Among 12 crystals of space group I4/mmm that contain silicon, we looked for a crystal with a linear thermal expansion coefficient at 300 K of 15.31 ×10⁻⁶/K, within 0.30 ×10⁻⁶/K. Each candidate was calculated separately with PBEsol in VASP.

The table below gives the Debye temperature for each candidate, taken from calculations made earlier.

| candidate | elastic Debye temperature (K) |
|---|---|
| SrAg2Si2 | 342.39 |
| HfCo2Si2 | 502.04 |
| LuCu2Si2 | 412.74 |
| SrCd2Si2 | 267.29 |
| LaOs2Si2 | 353.22 |
| ZrPd2Si2 | 376.16 |
| TaSi2 | 544.86 |
| BaZn2Si2 | 376.44 |
| YCo2Si2 | 552.94 |
| YOs2Si2 | 379.15 |
| LuPd2Si2 | 317.24 |
| LuNi2Si2 | 409.95 |

Among crystals of space group I4/mmm that contain silicon, earlier results indicated that the linear thermal expansion coefficient at 300 K was mostly smaller where the Debye temperature was higher. The search was guided by this. HfCo2Si2 was taken first, and its linear thermal expansion coefficient at 300 K came out at 7.60 ×10⁻⁶/K. The result was below the target, and we moved to a lower Debye temperature with LuPd2Si2 (317.24 K), which gave 10.91 ×10⁻⁶/K. The value fell short of the target, so the search turned to a crystal with a lower Debye temperature, SrCd2Si2 at 267.29 K. The result was 17.41 ×10⁻⁶/K. At this point the search was ended. The results gathered over three runs and the rule behind the search indicated a Debye temperature between 267.29 K and 317.24 K for the wanted crystal, but no candidate that had not yet been tried lay there. The closest value recorded was 17.41 ×10⁻⁶/K, found for SrCd2Si2.